The pressure at which the density of ZrHfO4 (R-3m) reaches 8.696 g/cm³, within 0.009 g/cm³, is determined from SCAN calculations performed with VASP. No settings other than 0, 1.5, 3, 4.5 and 6 GPa were available for the calculations.

At 0 GPa, a value of 8.603 g/cm³ is obtained. 3 GPa was tried next, because the value so far was too low and pressure raises the density. It gave 8.696 g/cm³. The tolerance is therefore satisfied, and the search was completed after two runs.